The question addressed here was at which strain along [001] under uniaxial stress the minimum direct gap of TiSnS4 (I-4) would equal 2.084 eV to within 0.010 eV. It was answered with HSE03 calculations in the unnamed plane-wave code. Before the properties were calculated, each structure had been relaxed at the LDA level. The grid of settings comprised -3, -1.5, 0, +1.5 and +3 % only.

The initial setting was 0 %, giving 2.014 eV. Since the value was below the target and one run gave no indication of direction, a second calculation was performed at −3 %, yielding 2.154 eV.

The straight line through the previous two runs crossed the target at about −1.5 %. At −1.5 %, the setting nearest to this, the value was 2.086 eV. This lay close enough to the target of 2.084 eV, and the search stopped after three runs.

Each calculation reported in this section appears in the table below, in the order in which it was run.

```
strain (%),minimum direct gap (eV)
0,2.014
-3,2.154
-1.5,2.086
```